### A search among films with (11-20) faces for a target ionisation energy

The aim is to identify which of 9 films with (11-20) faces has an ionisation energy of 5.230 eV, to within 0.100 eV. The ionisation energy is calculated with r2SCAN in the unnamed plane-wave code, one candidate at a time.

The following table lists the band gap of the candidates, taken from earlier calculations.

\begin{tabular}{lrrr}
\hline
candidate & crystal structure & film & band gap (eV) \\
\hline
NaCrS2(11-20) & R-3m & 5.3 Å & 0.17 \\
K4ZnP2(11-20) & R-3m & 13.9 Å & 0.80 \\
CaSnO3(11-20) & R-3 & 8.3 Å & 2.69 \\
In2CS(11-20) & R3m & 7.7 Å & 0.78 \\
Hg5Te2S3(11-20) & R3m & 6.6 Å & 1.29 \\
YAl6In2N9(11-20) & – & 10 Å, Y at the surface & 1.87 \\
MgSe(11-20) & wurtzite & 8.4 Å & 3.54 \\
SiGe(11-20) & P-6m2 & 5.9 Å, H-capped & 2.21 \\
MgTiO3(11-20) & R3c & 7.6 Å & 3.45 \\
\hline
\end{tabular}

Among films with (11-20) faces, a larger band gap has generally been found to accompany a higher ionisation energy in earlier results. The selection of candidates is guided accordingly.

For MgTiO3(11-20), the first crystal considered, the ionisation energy comes out as 7.259 eV.

Since the result exceeds the target, the next candidate is chosen with a smaller band gap. This is YAl6In2N9(11-20), with a band gap of 1.87 eV, and its calculation yields 4.075 eV.

A straight line through the last two results places the target at a band gap of about 2.44 eV. Of the remaining candidates, SiGe(11-20) comes nearest, with 2.21 eV, and it gives 5.232 eV.

As this value is within the tolerance of the target, the search is concluded, and this crystal is the one sought.